Calculations with PBEsol in Quantum ESPRESSO 7.5 were used to find the biaxial strain in the (010) plane that brings the density of SiO2 (C222_1) to 2.11 g/cm³ within 0.01 g/cm³. Within this data set, the setting takes the values 0, +0.8, +1.6 and +2.4 % only.

Starting at +0.8 %, the calculation gives 2.15 g/cm³. The value obtained so far is too high, and stretching a crystal usually lowers its density. The search therefore moved to +2.4 %, where the result is 2.09 g/cm³. A straight line through the last two runs reaches the target at about +1.87 %. The nearest available setting is +1.6 %, which gives 2.12 g/cm³. The deviation from the target of 2.11 g/cm³ is within the tolerance, and the search ends after three runs.